## Finding the biaxial strain in the (0001) plane that sets the volume per atom of Ag2ReCl6 (R-3)

Which biaxial strain in the (0001) plane brings the volume per atom of Ag2ReCl6 (R-3) to 22.476 Å³ within 0.030 Å³? Runs with rev-vdW-DF2 in VASP answer this. We can only run the calculations at -2.4, -1.6, -0.8 and 0 %.

Starting at -0.8 % yields 22.545 Å³.

Because stretching a crystal usually gives it more volume, a result that is too high calls for a move toward -2.4 %. That run gives 22.210 Å³.

At -2.4 % and -0.8 % the value is on opposite sides of the target. A run at -1.6 % gives 22.382 Å³.

Neighbouring settings -1.6 % and -0.8 % bracket the target of 22.476 Å³. Neither result is close enough. The nearer one is -0.8 %, with 22.545 Å³. A straight line between them meets the target at about -1.14 %.